The question for GaN (wurtzite) is which strain along [11-20] under uniaxial stress gives a volume per atom of 11.43 Å³ within 0.01 Å³. Runs with PBEsol in the unnamed code settle it. We can run the calculation at 0, +0.5, +1 and +1.5 %, but not at any other setting.

At 0 %, the first result is 11.37 Å³.

Setting +1 % is tried next and gives 11.43 Å³. The choice follows from the last result being too low, since stretching a crystal usually gives it more volume. With this, the target is met and the search is complete.